To find the biaxial strain in the (10-10) plane that brings the strain normal to the plane of SiGe5N8 (R-3m) to 0.44 % (within 0.09 %), I ran a series of MACE-MPA-0 calculations in MACE. Keep in mind that I can only compute at -2, -1, +1 and +2 %.

At -2 % the first calculation gives 0.90 %. So far the value is too high. We know that a crystal that is stretched in a plane usually gets thinner across it, so the next setting I tried was +1 %. It gave -0.42 %.

A straight line through the last two runs reaches the target at about -1.0 %. The nearest setting I can use is -1 %, which gives 0.44 %. That falls inside the tolerance, and the search took three runs in total.